We want an effective hole mass of 0.997 mₑ for WTeSe (P6_3mc), within 0.005 mₑ. The setting to change is the strain along [11-20] under uniaxial stress. All runs are LDA calculations in GPAW. The atomic positions and cells had been relaxed with PBE+D3(BJ) before these runs. Only a fixed set of settings can be used. These are -1, 0, +1 and +2 %.

At 0 %, the first run gives 0.964 mₑ. This lies below the target. A second run at −1 % shows the direction. It gives 1.000 mₑ. The value matches 0.997 mₑ within the tolerance, and no further run is needed. If we interpolate between the runs, we get 0.997 mₑ exactly at about −0.92 %.